### Search for a target volume per atom among crystals of four elements

To identify which of 9 crystals of four elements has a volume per atom of 13.69 Å³ within 0.30 Å³, we compute the volume per atom of individual candidates sequentially with PET-OMAD-S+D3(BJ) in UPET 0.3.1. The candidates and their known mean atomic mass are listed as follows.

| candidate | mean atomic mass (u) |
|---|---|
| Al2Sb4As3P3 (P3m1) | 71.56 |
| AlGaIn4N6 (Pm) | 53.34 |
| Y2Al3GaN6 (P3m1) | 34.38 |
| Li4VInO6 (Cm) | 24.13 |
| Ga4As2PN (Aem2) | 59.21 |
| Y2GaInO6 (P-6m2) | 45.83 |
| KHf2BiO6 (Pmm2) | 70.11 |
| Al4GaInN6 (R3) | 31.38 |
| InB4As2N3 (Cm) | 34.99 |

As earlier results for crystals of four elements show, candidates whose mean atomic mass is higher usually have a volume per atom that is larger as well. The search is steered by this trend.

1. We begin with Y2Al3GaN6, for which the volume per atom comes out as 10.20 Å³.
2. The result being too low, the search proceeds to Y2GaInO6, whose mean atomic mass of 45.83 u is higher. It returns 12.97 Å³.
3. From a straight line through the last two results, a mean atomic mass of about 48.81 u is expected to meet the target. The remaining candidate nearest to this is AlGaIn4N6, at 53.34 u, giving 13.70 Å³.

Its result meets the target of 13.69 Å³, so this is the crystal that was looked for.